We search 11 crystals of space group P3m1 for a Fermi velocity of 9.978 ×10⁵ m/s, within 0.300 ×10⁵ m/s, calculating one candidate at a time with PBE in VASP. The candidates and their known mean atomic masses are as follows.

\begin{tabular}{lr}
\hline
candidate & mean atomic mass (u) \\
\hline
CdAg2Au & 131.28 \\
HfPbSbN & 130.36 \\
Cu2AgRu & 84.01 \\
ZnGeAsN & 56.73 \\
MnFe2Co & 56.39 \\
NbCrN2 & 43.23 \\
TiAlCo & 44.59 \\
NiCuMo & 72.73 \\
MnCuSe2 & 69.11 \\
MnZnTeSe & 81.72 \\
TiTaCo & 95.92 \\
\hline
\end{tabular}

Earlier results for crystals of space group P3m1 show that those with a higher mean atomic mass mostly have a higher Fermi velocity. This guides the choice among the candidates.

Starting with MnFe2Co, we obtain a Fermi velocity of 2.633 ×10⁵ m/s.

This is too low, so a crystal with a higher mean atomic mass is next: CdAg2Au, with 131.28 u. It gives 11.009 ×10⁵ m/s.

Based on a straight line through the last two values, the target lies at a mean atomic mass of approximately 122.06 u. The closest candidate not yet calculated is HfPbSbN, at 130.36 u, and its result is 8.193 ×10⁵ m/s.

No crystal meeting the condition was found in three runs. Taken together with the guiding rule, the results narrow the wanted mean atomic mass to the interval between 130.36 u and 131.28 u. The untried candidates all lie outside it, so the search ends. The closest value obtained was 11.009 ×10⁵ m/s, for CdAg2Au.